Using PBEsol in VASP, we calculate the maximum zone-centre phonon frequency without LO shift of 15 crystals of space group P-6m2 one by one until one reaches 115.0 cm⁻¹, within 20.0 cm⁻¹. Values of the volume per atom for all candidates, known from earlier calculations, are given here.

\begin{tabular}{lr}
\hline
candidate & volume per atom (Å³) \\
\hline
BaHgBi & 35.1 \\
V2W3C5 & 9.9 \\
CsZnP & 27.3 \\
RbSr2AsBr2 & 34.4 \\
Al3Hg & 18.0 \\
SrAlGe & 24.7 \\
Na3BrCl2 & 23.5 \\
Ti6ZnSn & 16.5 \\
BaNaAs & 30.2 \\
SrGeSn & 28.5 \\
LaScIn2O6 & 14.6 \\
Ca2BrCl3 & 34.3 \\
ScCu2IN2 & 14.1 \\
CaAlGe & 22.3 \\
BaAlGe & 27.5 \\
\hline
\end{tabular}

Within crystals of space group P-6m2, the maximum zone-centre phonon frequency without LO shift has mostly been lower where the volume per atom is larger, according to earlier results. This rule, limited to crystals of space group P-6m2, steers the choice of candidates. We begin with Al3Hg. Its maximum zone-centre phonon frequency without LO shift comes out as 312.4 cm⁻¹. The value is too high. A larger volume per atom should help, so BaAlGe (27.5 Å³) is next. Its result is 340.2 cm⁻¹. This is a step in the wrong direction. For BaAlGe the volume per atom did not predict the result well, which shows that other factors matter too. The search goes on. Since the result lies above the target, we turn to a crystal with a larger volume per atom. This is BaHgBi, at 35.1 Å³, and it gives 105.6 cm⁻¹. This crystal is the one that was looked for, so the search ends here.